To determine the biaxial strain in the (0001) plane at which Al2Ga3InN6 (R3) attains a volume per atom of 12.2 Å³, within 0.1 Å³, a series of PET-OMAD-S calculations was carried out in UPET 0.3.1. Calculations are available only at -3, -1.5, 0, +1.5 and +3 %, so the search is confined to these settings.

A first run at 0 % produces 11.7 Å³. Because stretching a crystal usually gives it more volume, a result that is too low points to the side of the range where +1.5 % lies, and the run at that setting gave 11.9 Å³. The straight line connecting the two latest results crosses the target at about +3.7 %, and the nearest available choice, +3 %, gives 12.2 Å³. This is close enough to the target of 12.2 Å³, and the search ended after three runs.